Tuning the density of Sr2ZrTiO6 (P4/mmm) by pressure

The pressure that brings the density of Sr2ZrTiO6 (P4/mmm) to 5.20 g/cm³ ± 0.01 g/cm³ is sought, using rigid-ion Morse in LAMMPS 22 Jul 2025. Runs are possible only at 0, 1.5, 3 and 6 GPa.

A first calculation at 0 GPa yields 5.16 g/cm³. Pressure raises the density. As the value is too low, 3 GPa is the next setting to try. It gives 5.24 g/cm³.

A linear estimate from the last two runs puts the target at about 1.5 GPa. The run at 1.5 GPa, the closest setting, gives 5.20 g/cm³. With this result inside the tolerance, the search ends. It took three runs.